Target for this search: a lattice parameter a of 3.78 Å for CaZnO2 (Pmmn), within 0.03 Å, set by choosing the share of O replaced by S. The runs are done with MACE-MPA-0 in MACE 0.3.16. The available settings are 0, 25, 75 and 100 %, and runs at settings in between are not possible.

Starting at 25 %, the calculation gives 3.29 Å. Since the value is too low and a single run gives no direction, 100 % is tried next, with a result of 3.78 Å. Here the result falls within the tolerance around the target 3.78 Å, and the search ends.